**Tuning the volume per atom of FePd6Sb (P4/mmm) by biaxial strain in the (001) plane**

The volume per atom of FePd6Sb (P4/mmm) is to reach 14.71 Å³, within 0.02 Å³, by a suitable choice of biaxial strain in the (001) plane. Calculations with LDA in VASP find it. Runs are possible only at -1.5, 0, +1.5 and +3 %.

At 0 %, the first run gives 14.59 Å³. Because stretching a crystal usually gives it more volume, a result that is too low calls for +3 % next. It gives 14.83 Å³. A linear estimate gives about +1.5 %. The nearest setting that can be run is +1.5 %. It gives 14.72 Å³. This is within the tolerance, and the search stops here, after three runs.

The following table summarizes every run described above, in order.

```
strain (%)  volume per atom (Å³)
0                          14.59
3                          14.83
1.5                        14.72
```